Tuning the mean nearest-neighbour distance of In6AsP5 (C222) by biaxial strain in the (001) plane

We ask at which biaxial strain in the (001) plane the mean nearest-neighbour distance of In6AsP5 (C222) reaches 2.5577 Å, within 0.0020 Å. PET-OMAD-S calculations in UPET 0.3.1 answer this. Calculations are available only at 0, +1, +2 and +3 %.

We start at 0 %. This gives 2.5537 Å. The current result is too low. It is known that stretching a crystal usually moves its atoms apart. The search therefore moves to +2 %, which gives 2.5694 Å. Runs at 0 % and +2 % bracket the target. We try +1 %, between them, and obtain 2.5615 Å. Results for 0 % and +1 % enclose the target of 2.5577 Å. These settings are neighbours, and both miss the tolerance. The best result is 2.5615 Å, for +1 %. Interpolating linearly gives an estimate of about +0.5 %.